### Finding the biaxial strain in the (001) plane that gives Al2AsP (P-4m2) the wanted strain normal to the plane

At which biaxial strain in the (001) plane does Al2AsP (P-4m2) have a strain normal to the plane of -1.2 %? We accept a deviation of 0.2 %. The calculations use optB86b-vdW in VASP. The available settings are -2.4, -1.2, +1.2 and +2.4 %. No other values can be used.

The first run is at +2.4 %. It gives -2.4 %. The current value is too low. Because a crystal that is stretched in a plane usually gets thinner across it, the next setting is +1.2 %. This run gives -1.2 %. This is within the tolerance, so the search ends.